The search looks among 10 crystals that contain aluminium for one with a mean nearest-neighbour distance of 2.6386 Å, within 0.0400 Å. Each candidate is calculated in turn with WC in Quantum ESPRESSO 7.5.

Each candidate's mean atomic mass is known beforehand, as listed below.

| candidate | structure | mean atomic mass (u) |
|---|---|---|
| AlSb | rock salt | 74 |
| ScAl | Fd-3m | 36 |
| GaAlSb2 | P-4m2 | 85 |
| LaAlO3 | R-3c | 43 |
| AlGaSbP | P3m1 | 62 |
| AlPt | CsCl type | 111 |
| ScAlAg2 | Heusler | 72 |
| LuAlP2 | P3m1 | 66 |
| AlO | I4/mmm | 21 |
| CdAl2O4 | spinel | 33 |

The search was guided by earlier results for crystals that contain aluminium. In these, the mean nearest-neighbour distance is mostly larger where the mean atomic mass is higher. First, LaAlO3 is tried. It gives a mean nearest-neighbour distance of 2.0210 Å. This is too low. A crystal with a higher mean atomic mass is next. This is GaAlSb2, with a mean atomic mass of 85 u. It gives 2.6530 Å. This crystal is the one sought. The search needed two runs in total.